The question is which of 10 films that contain fluorine has an ionisation energy of 5.696 eV within 0.050 eV. To answer it, we calculate the ionisation energy with PBEsol in GPAW 26.7.0, taking the candidates one by one.

Earlier calculations provide the band gap for each of the candidates, and we collect these values in the table that follows.

```
candidate	crystal structure	film	band gap (eV)
Si4F(111)	–	13 Å, H-capped, F at the surface	0.695
CaZnF4(010)	Cmmm	3.5 Å	3.615
SrPbF4(001)	–	8 Å, Sr at the surface	4.405
NaAsHF5(001)	–	8 Å, H at the surface	5.557
BaIF(100)	P4/nmm	4.6 Å	4.129
NaF(001)	rock salt	9.3 Å	5.762
SrBrF(100)	P4/nmm	4.2 Å	4.819
LiSbBr2F2(100)	Pmn2_1	3.9 Å	3.068
Cs2NaFeF6(110)	Fm-3m	12.3 Å	0.938
ScOF(010)	P2_1/c	7.7 Å	2.712
```

Within films that contain fluorine, earlier results show that a higher ionisation energy is mostly found together with a larger band gap, and we let this guide the choice.

1. Our first choice is NaAsHF5(001), for which we obtain 8.132 eV.
2. As the last result is too high, we pick Cs2NaFeF6(110), whose band gap of 0.938 eV is smaller, and find 5.695 eV.

This crystal thus meets the target of 5.696 eV within the tolerance, and the search is complete after two runs.